Our task is to find the biaxial strain in the (10-10) plane at which ZnHgTeSe (R3m) has a density of 6.991 g/cm³, within 0.010 g/cm³. We shall do this by running PBEsol calculations in VASP. Each calculation has to use one of the settings listed here: -3, -2, -1 and 0 %.

A first run at 0 % returns 6.919 g/cm³. So far the value is too low. Since stretching a crystal usually lowers its density, the next setting to try is -1 %, which gives 6.990 g/cm³. That falls within the tolerance, and the search is complete.